We search among 10 crystals of space group Immm for one with a maximum zone-centre phonon frequency without LO shift of 217.16 cm⁻¹ within 20.00 cm⁻¹, computing one candidate at a time with PBEsol in Quantum ESPRESSO. The following table gives the mean nearest-neighbour distance of the candidates, as obtained in earlier calculations.

| candidate | mean nearest-neighbour distance (Å) |
|---|---|
| Y2ScN3 | 2.3297 |
| Si2GeSnO8 | 1.8259 |
| Al2GaN3 | 2.0299 |
| Ca2MgSe3 | 2.8182 |
| Li2AgCl3 | 2.5425 |
| Ca2MgS3 | 2.6938 |
| MgSn2S3 | 2.7003 |
| Ba5Se4S | 3.2386 |
| Sr2CaF6 | 2.3992 |
| MgPb2S3 | 2.7334 |

Among crystals of space group Immm, a larger mean nearest-neighbour distance has mostly gone together with a lower maximum zone-centre phonon frequency without LO shift in earlier results, and the search makes use of this.

We begin with Li2AgCl3 and find 278.80 cm⁻¹. Since the result is too high, we go to a larger mean nearest-neighbour distance: Ca2MgS3, at 2.6938 Å, gives 279.56 cm⁻¹. Against the rule of thumb, Ca2MgS3 takes us further from the target, so the mean nearest-neighbour distance alone does not decide. The search goes on. To lower the result, we pick Ca2MgSe3, whose mean nearest-neighbour distance is larger at 2.8182 Å. The calculation gives 226.55 cm⁻¹. That is within the tolerance, so the search has found its crystal.